## Selection of crystals of space group Cm that contain sulfur by maximum zone-centre phonon frequency without LO shift

Among 14 crystals of space group Cm that contain sulfur, one is sought whose maximum zone-centre phonon frequency without LO shift equals 432 cm⁻¹, to within 4 cm⁻¹. Candidates are calculated one after another with Stillinger-Weber, using LAMMPS 22 Jul 2025.

The candidates and their known values of the mean atomic mass are presented in the following table.

```json
[
  {"candidate": "Zn2Cd3HgS6", "mean atomic mass (u)": 71.7},
  {"candidate": "Zn3Te2S", "mean atomic mass (u)": 80.6},
  {"candidate": "Zn2CdTe2S", "mean atomic mass (u)": 88.4},
  {"candidate": "Cd4Te2SeS", "mean atomic mass (u)": 102.0},
  {"candidate": "Zn3HgTe2SeS", "mean atomic mass (u)": 95.4},
  {"candidate": "Hg6TeSe2S3", "mean atomic mass (u)": 132.1},
  {"candidate": "Cd7HgSe2S6", "mean atomic mass (u)": 83.6},
  {"candidate": "Hg2SeS", "mean atomic mass (u)": 128.1},
  {"candidate": "Zn6Te5S", "mean atomic mass (u)": 88.5},
  {"candidate": "ZnHg3S4", "mean atomic mass (u)": 99.4},
  {"candidate": "Zn3Cd3Te5S", "mean atomic mass (u)": 100.3},
  {"candidate": "Zn10TeSe8S", "mean atomic mass (u)": 72.3},
  {"candidate": "Cd4TeSeS2", "mean atomic mass (u)": 90.0},
  {"candidate": "Cd2Hg6SeS7", "mean atomic mass (u)": 108.2}
]
```

Among crystals of space group Cm that contain sulfur, previous calculations indicate that a higher mean atomic mass generally accompanies a lower maximum zone-centre phonon frequency without LO shift. The search is directed accordingly. For Zn6Te5S, the first candidate, the maximum zone-centre phonon frequency without LO shift is found to be 404 cm⁻¹. As the result is too low, Zn10TeSe8S is chosen next, its mean atomic mass of 72.3 u being lower. It produces 426 cm⁻¹. Since the value falls short of the target, the search turns to a crystal with a lower mean atomic mass, namely Zn2Cd3HgS6 (71.7 u). The result is 434 cm⁻¹. The result matches the target of 432 cm⁻¹, so this crystal is the one sought, found after three runs.